How to set the biaxial strain in the (0001) plane so that GaInS2 (R3m) reaches a chosen strain normal to the plane

To find the biaxial strain in the (0001) plane that brings the strain normal to the plane of GaInS2 (R3m) to −0.650 % (within 0.100 %), I ran a series of PBE+D3(BJ) calculations with GPAW 26.7.0. Only the following settings are available for the runs: -2, -1, +1 and +2 %.

The run at −2 % is the starting point, and it yields 1.262 %.
The value so far is too high. Since a crystal that is stretched in a plane usually gets thinner across it, the next setting to try is −1 %, and that gives 0.638 %.
Drawing a straight line through the last two points puts the target near +1.1 %. The closest setting I can use is +1 %, and it gives −0.665 %.
That meets the target within the tolerance, and the search ends here.